Question: at which biaxial strain in the (0001) plane does the volume per atom of YGaN2 (P3m1) reach 15.074 Å³, within 0.030 Å³? Calculations with PBE in CP2K 2026.2 are used to answer it. The settings at which a run can be performed are -2.4, -1.2, 0, +1.2 and +2.4 %, and no intermediate values are available.

The search starts at 0 %, which gives 15.240 Å³. So far the result is too high. It is known that stretching a crystal usually gives it more volume. The next setting is therefore -1.2 %, and it yields 15.062 Å³. The value is within the tolerance. The search ends. Interpolated between the calculated points, exactly 15.074 Å³ lies at about -1.12 %.